The search concerns ScInCu2O4 (C2/m): which biaxial strain in the (010) plane gives a volume per atom of 13.325 Å³, within 0.020 Å³? It is carried out with r2SCAN in VASP. Only the settings 0, +1, +2 and +3 % can be used for runs.

At +3 %, the first result is 13.803 Å³.

So far the result is too high. It is known that stretching a crystal usually gives it more volume. The next setting was therefore +2 %, which gave 13.637 Å³.

A straight line through the last two runs reaches the target at about +0.1 %. The nearest available setting, 0 %, gives 13.329 Å³.

This is within the tolerance of the target, and the search ends.

All runs described above are listed below in the order in which they were made.

```
strain (%)  volume per atom (Å³)
3                         13.803
2                         13.637
0                         13.329
```